# Determination of the biaxial strain in the (111) plane that yields a target volume per atom in Nb4AlTe8 (F-43m)

We determine the biaxial strain in the (111) plane at which the volume per atom of Nb4AlTe8 (F-43m) reaches 25.226 Å³ to within 0.090 Å³, using PBEsol calculations performed with GPAW. The available runs are restricted to settings of -3, -1.5, 0, +1.5 and +3 %.

The first run, at 0 %, gives 26.052 Å³. The value obtained so far is too high. Since stretching a crystal usually gives it more volume, the next run used -1.5 %, which gave 25.755 Å³.

A linear estimate from the last two runs gives about -4.2 %. The nearest setting that can be used is -3 %, yielding 25.267 Å³. The value thus meets the target of 25.226 Å³ within the stated tolerance, and the search ends here after three runs.